Our question is which of 12 crystals that contain platinum has a density of 8.22 g/cm³, allowing a tolerance of 0.40 g/cm³. We calculate the density with r2SCAN in VASP 6.6.1, one candidate after another. The table below gives the mean atomic mass of each candidate, a value we already know before the search begins.

| candidate | mean atomic mass (u) |
|---|---|
| Hf4CdPt (C2/m) | 170.2 |
| Pt3Pb (Cu3Au type) | 198.1 |
| ZrPtSn2Se8 (C2/m) | 96.3 |
| Ti4PdPt3SiSn3 (R3m) | 105.6 |
| AgPt (CsCl type) | 151.5 |
| Ti4PdPt3Si2Sn2 (Cmm2) | 98.1 |
| PtBiSb (R3) | 175.3 |
| SrPtGe3 (I4mm) | 100.1 |
| Ti5Pt3Si8 (Pm) | 65.6 |
| PtSb2 (P-3m1) | 146.2 |
| CoNiPtSi6 (P3m1) | 53.5 |
| Pd3Pt (Cu3Au type) | 128.6 |

To choose among the candidates, we rely on earlier results for crystals that contain platinum. In those, a higher mean atomic mass has mostly been accompanied by a higher density. Our first choice is Hf4CdPt. Its density turns out to be 13.95 g/cm³. The result is too high. Following our rule, we turn to Ti4PdPt3SiSn3, which has a lower mean atomic mass of 105.6 u, and obtain 9.23 g/cm³. Estimate by straight line: mean atomic mass ≈ 91.8 u. Next ZrPtSn2Se8 (96.3 u): 6.10 g/cm³. A linear estimate from the last two results gives a mean atomic mass of about 102.6 u. The closest remaining candidate is SrPtGe3, at 100.1 u. The result is 8.07 g/cm³. With this result we have found the crystal we were after, and no further calculations are needed. In total, the search for 8.22 g/cm³ took four runs.